The aim of this part is to find the biaxial strain in the (001) plane at which the band gap of GeSnO2 (P4/nmm) reaches 1.088 eV, to within 0.030 eV, using rev-vdW-DF2 calculations in VASP. Only the settings -3, -1.5, 0, +1.5 and +3 % were available for the runs.

The search begins at 0 %, where the result is 0.911 eV. Since the value is too low and a single run cannot tell which direction to move in, a second run at +3 % was needed, and it gives 1.172 eV. A straight line through the last two runs reaches the target at about +2.0 %, so the next run was made at the nearest available setting, +1.5 %, which gives 1.081 eV. That is within the tolerance, so this run concluded the search.